Goal: a volume per atom of 11.3 Å³ for MgSiN2 (Pna2_1), within 0.1 Å³, by varying the biaxial strain in the (010) plane. All runs use PET-OMat-S in UPET. Runs are possible only at 0, +1, +2 and +3 %.

Starting at +2 %, the result is 11.1 Å³. So far the value is too low. Given that stretching a crystal usually gives it more volume, +3 % is run next and produces 11.3 Å³. The tolerance is met, which completes the search after two runs.